We want the Debye temperature of MgP4 (P2_1/c) to be 313.9 K, within 5.0 K. The question is which share of P replaced by As gives this. Calculations with PET-OMat-S in UPET 0.3.1 answer it. The allowed settings are 12.5, 50, 75 and 100 %. We cannot run a calculation at any other setting.

At 12.5 %, the first calculation gives 404.3 K. The first run used a setting at one end of the range, and its value is too high. Only settings on one side remain. The next run uses 50 %. It gives 313.9 K. This value is close enough to the target of 313.9 K. The search stops here.